### Setting the band gap of AlWO4 (C2/m) by varying the biaxial strain in the (100) plane

The aim of this part is to find the biaxial strain in the (100) plane at which the band gap of AlWO4 (C2/m) reaches 1.397 eV, to within 0.005 eV, using r2SCAN calculations in VASP. Only the settings 0, +1, +2 and +3 % were available for the runs.

At 0 %, the first calculation gives 1.411 eV. Run one used an end setting and came out too high. That leaves settings on one side only. Next is +2 %, which gives 1.359 eV. Drawing a straight line through the last two results, the target would be reached at about +0.5 %. The closest setting available is +1 %, and it gives 1.396 eV. This is close enough to the target of 1.397 eV, so the search ended after three runs.